We seek the pressure at which ZrNbSi2 (Pmmm) has a maximum zone-centre phonon frequency without LO shift of 406.86 cm⁻¹. A deviation of 1.00 cm⁻¹ is accepted. The maximum zone-centre phonon frequency without LO shift is calculated with PBEsol, using VASP 6.6.1. Calculations are available only at the following settings: 2.5, 5, 7.5 and 10 GPa.

We begin at 10 GPa. The result is 420.27 cm⁻¹.

The value from the first run is too high. That run used the outermost setting, so nothing lies further in that direction. We therefore turn to 7.5 GPa, and obtain 413.73 cm⁻¹.

A straight line through the two latest results suggests about 4.9 GPa. Since 5 GPa is the nearest setting, we run there. It gives 407.03 cm⁻¹.

This lies within the tolerance of the target, so the search ends.